This problem asks for the strain along [001] under uniaxial stress that brings the mean nearest-neighbour distance of La4NiO8 (Cmmm) to 2.1296 Å, within 0.0004 Å. Each run is a PET-OMat-S calculation in UPET. Calculations can be carried out only at the following settings: -1, -0.5, 0, +0.5 and +1 %.

At 0 %, the first calculation yields 2.1335 Å. This exceeds the target. To learn which way to go, a second run is made at +0.5 %, which gives 2.1315 Å.

The straight line through the two most recent results meets the target at roughly +0.97 %. At +1 %, the nearest setting available, the result is 2.1294 Å. The target is thus met within the tolerance, and the search concludes after three runs.